This workflow searches for the biaxial strain in the (0001) plane that brings the mean nearest-neighbour distance of AuPt (WC type) to 2.8481 Å (tolerance 0.0030 Å). Each run is a PBEsol calculation in the unnamed code. Calculations can be carried out only at 0, +0.75, +1.5 and +2.25 %, so any answer is restricted to these settings.

At 0 %, the initial run yields 2.7834 Å.

Because stretching a crystal usually moves its atoms apart and the current value is too low, the workflow selects +1.5 % as the next setting. It returns 2.8251 Å.

Drawing a straight line through the two most recent points suggests about +2.33 %. The closest setting that can be used is +2.25 %, yielding 2.8460 Å.

With this value inside the tolerance, the workflow finishes.